### Choosing the biaxial strain in the (001) plane to tune the minimum direct gap of KAlTe2 (I4/mcm)

Question: which biaxial strain in the (001) plane gives KAlTe2 (I4/mcm) a minimum direct gap of 3.351 eV, to within 0.007 eV? Runs with GPAW at the GLLB-SC level settle it. Relaxation of the structures was done earlier with PBEsol. We can run at -2, -1, 0, +1 and +2 % and at no other setting.

The first run, at 0 %, gives 3.281 eV. Since the value is too low and one run leaves the direction open, we test -1 % and get 3.246 eV. A linear estimate from the last two runs puts the target at about +2.0 %, so we run the closest setting, +2 %, and get 3.355 eV. That is within tolerance, so no further run is needed. The search took three runs.